**Finding the pressure at which Ti (P6/mmm) reaches a target product of resistivity and mean free path**

At which pressure does the product of resistivity and mean free path of Ti (P6/mmm) reach 19.68 ×10⁻¹⁶ Ω m², within 0.30 ×10⁻¹⁶ Ω m²? Calculations with r2SCAN in the unnamed plane-wave code answer this. Calculations can be done at 0, 4, 8 and 12 GPa and at no other setting.

A first calculation at 12 GPa yields 13.24 ×10⁻¹⁶ Ω m². A value that is too low at the outermost setting leaves a single direction open. The search therefore continues with 8 GPa and obtains 14.55 ×10⁻¹⁶ Ω m². Since the last step fell short, the next run goes further, to 4 GPa, and gives 16.30 ×10⁻¹⁶ Ω m². The last change went the right way without reaching the target. Continuing to 0 GPa gives 19.51 ×10⁻¹⁶ Ω m². With this value the target of 19.68 ×10⁻¹⁶ Ω m² is met, and no further run is needed.